### Which of the crystals that contain selenium has the effective hole mass we want?

The question is which of 8 crystals that contain selenium has an effective hole mass of 0.50 mₑ, to within 0.01 mₑ. To answer it, we calculate the effective hole mass candidate by candidate, using mBJ in VASP 6.6.1. A different method, PBEsol, was used earlier to relax the crystal structures. Before we start, it helps to look at the minimum direct gap of each candidate. These values come from earlier calculations:

\begin{tabular}{lr}
\hline
candidate & minimum direct gap (eV) \\
\hline
ZnCd3Se2S2 (P3m1) & 2.122 \\
Mg2ZnCdSe4 (P4mm) & 1.665 \\
MgZn2Se3 (P3m1) & 2.974 \\
Mg6ZnSe7 (R-3m) & 2.481 \\
ZnCd2Se3 (I-4m2) & 2.117 \\
MgSeO4 (Cmcm) & 5.541 \\
Zn3HgSeS3 (P3m1) & 2.116 \\
Ca4Te3Se (Pm-3m) & 2.153 \\
\hline
\end{tabular}

Earlier results for crystals that contain selenium show that those with a larger minimum direct gap mostly have a larger effective hole mass. We use this to guide our choice.

We start with MgZn2Se3. Its effective hole mass comes out as 0.59 mₑ.

We are above the target, which points to a smaller minimum direct gap. The next candidate is Mg6ZnSe7, with a minimum direct gap of 2.481 eV, and it gives 0.73 mₑ.

This time the rule of thumb did not work: the result for Mg6ZnSe7 moved away from the target. Other things besides the minimum direct gap matter, and the search goes on. Since the result is too high, the next candidate should have a smaller minimum direct gap. We take Zn3HgSeS3 (2.116 eV) and get 0.64 mₑ.

To bring the value down, we go to a crystal with a smaller minimum direct gap: Mg2ZnCdSe4, at 1.665 eV. This gives 0.51 mₑ.

This is the one we were after, with the target of 0.50 mₑ met, and the search ends after four runs.